### Which of the crystals that contain zirconium has the wanted mean nearest-neighbour distance

We look among 11 crystals that contain zirconium for one with a mean nearest-neighbour distance of 2.196 Å, within 0.020 Å. Each candidate is calculated separately with SevenNet-0 in SevenNet 0.13.0. The following table gives the known mean atomic mass of each candidate.

| candidate | structure | mean atomic mass (u) |
|---|---|---|
| Ba3SrZr2Sn2O12 | I4mm | 55.57 |
| Zr3N2O3 | Cmcm | 43.71 |
| ZrTiV2O8 | C222 | 30.75 |
| ZrHfGe2O6 | R3m | 51.10 |
| Zr2TiWSi4 | Pm | 65.81 |
| ZrTaSi4 | Pmma | 64.09 |
| ZrHf2NbO8 | P-42m | 55.76 |
| ZrTi2GeO8 | Cmm2 | 32.30 |
| ZrO2 | C2/m | 41.07 |
| Zr2CO | Imma | 52.61 |
| Zr2Pb3Se7 | I4/mmm | 113.07 |

Among crystals that contain zirconium, a higher mean atomic mass has so far mostly gone with a larger mean nearest-neighbour distance. This guides the choice of the next candidate. For ZrHfGe2O6, the first crystal we calculate, the mean nearest-neighbour distance is 2.018 Å. With the value too low, the next choice is Zr2TiWSi4, which has a higher mean atomic mass of 65.81 u and gives 2.574 Å. Drawing a straight line through the last two results, we expect the target at a mean atomic mass of roughly 55.81 u. We take ZrHf2NbO8 (55.76 u) and obtain 2.048 Å. The result is below target, so ZrTaSi4, with a higher mean atomic mass of 64.09 u, is next. It gives 2.565 Å. The search ends here without a match. From the results so far and the rule we used to guide the search, the crystal we want should have a mean atomic mass between 55.76 u and 64.09 u, but none of the untried candidates falls in that range. The closest result was that of ZrHf2NbO8, at 2.048 Å.